We wanted to find the strain along [110] under uniaxial stress at which BaSrHf2O6 (P4/mmm) had a volume per atom of 14.06 Å³, give or take 0.01 Å³. For that we ran r2SCAN in VASP. Only the settings -1, 0, +1 and +2 % are admissible for the calculations.

We started at 0 % and got 14.13 Å³.

Since stretching a crystal usually gives it more volume, and our value was too high, we went to -1 % next. It came out at 14.06 Å³. This was close enough to 14.06 Å³, so no further runs were needed.